The runs below seek the biaxial strain in the (0001) plane at which In4CdP4S (R3m) has a band gap of 0.31 eV, within 0.01 eV. All of them were carried out with vdW-DF3-opt1 in Quantum ESPRESSO. The calculations start from crystal structures that had previously been relaxed with HSE06. Runs can be carried out at -1, 0, +1 and +2 % and at no other settings.

A first calculation at 0 % returns 0.34 eV. The result is too high, but one run cannot show which way the setting should change, so the next calculation is done at +2 %. It gives 0.25 eV. A straight line through the last two runs reaches the target at about +0.7 %. The nearest available setting is +1 %, and the run there gives 0.31 eV. With this the search was complete, since the result is within the tolerance.

The table below lists every run described above in the order in which it was carried out.

```
strain (%)	band gap (eV)
0	0.34
2	0.25
1	0.31
```